In this exercise I search 14 films that contain lanthanum for a surface energy of 1.16 J/m², within 0.03 J/m², calculating one candidate at a time with PET-OMat-S in UPET.

Earlier calculations give the mean nearest-neighbour distance for each candidate, as listed here.

```
candidate	crystal structure	film	mean nearest-neighbour distance (Å)
Sr2LaTaAs4(100)	C2/m	14.3 Å	2.803
LaAlO3(11-20)	R-3c	10.7 Å	1.985
LaMg2Zn2(100)	I4/mmm	4.3 Å	2.748
LaGa2(10-11)	P6/mmm	5.7 Å	2.805
LaClO(101)	P4/nmm	14.2 Å	2.572
LaI(11-20)	NiAs type	4.0 Å	3.347
La2Sb(100)	I4/mmm	4.7 Å	3.220
LaS(001)	rock salt	14.5 Å	2.893
LaCuO2(11-20)	R-3m	9.6 Å	1.940
LaCuGe(11-20)	P6_3/mmc	8.6 Å	2.652
La2ScFeO6(11-20)	P-6m2	3.8 Å	2.034
La2InCu2(101)	P4/mbm	7.1 Å	2.784
LaB6(110)	Pm-3m	5.8 Å	1.876
LaIrGe3(100)	I4mm	8.9 Å	2.598
```

I choose the candidates using a trend from earlier results: among films that contain lanthanum, the surface energy is mostly lower where the mean nearest-neighbour distance is larger.

My first calculation is for LaS(001), which gives 0.52 J/m².

Since the value is too low, I move to LaAlO3(11-20), whose mean nearest-neighbour distance is smaller at 1.985 Å. The result is 1.16 J/m².

I have found my crystal. LaAlO3(11-20) comes to 1.16 J/m², after two runs in total.